Calculations with PBEsol in GPAW 26.7.0 determine the pressure at which OsAsP (Pmn2_1) has a lattice parameter b of 5.2292 Å, to within 0.0030 Å. Runs are available only at 0, 2, 4, 6 and 8 GPa.

First run, at 0 GPa: 5.2707 Å. The last result was too high. Given that pressure usually shortens the lattice parameters, 2 GPa is chosen next. It yields 5.2568 Å. A straight line through the last two runs reaches the target at about 6.0 GPa. The nearest available setting, 6 GPa, gives 5.2305 Å. The result lies within tolerance. Total: three runs.